The pressure needed for a given lattice parameter a of TaAlGe2O6 (Fm-3m)

The question here is at which pressure the lattice parameter a of TaAlGe2O6 (Fm-3m) reaches 7.5790 Å, within 0.0040 Å. Calculations with LDA in VASP 6.6.1 answer it. Since the calculations can only be done at 0, 2, 4 and 8 GPa, the question really comes down to which of these settings gets closest.

Starting at 0 GPa, the value is 7.6011 Å. The current result is too high, and pressure usually shortens the lattice parameters. Putting those two together, the next setting to try was 2 GPa. It gave 7.5774 Å. That is within the tolerance, so the search stops here.